Finding the biaxial strain in the (001) plane that gives ScN (rock salt) a target maximum zone-centre phonon frequency without LO shift

At which biaxial strain in the (001) plane does the maximum zone-centre phonon frequency without LO shift of ScN (rock salt) reach 305.3 cm⁻¹, within 3.0 cm⁻¹? Answered by PBE calculations in Quantum ESPRESSO. Runs are possible only at -2.25, -1.5, -0.75 and 0 %.

Start at 0 %, giving 281.4 cm⁻¹. Value too low at the extreme setting of the first run. That leaves settings on one side only. Next: -0.75 %, giving 305.3 cm⁻¹. That meets the target of 305.3 cm⁻¹ within tolerance after two runs. Search complete.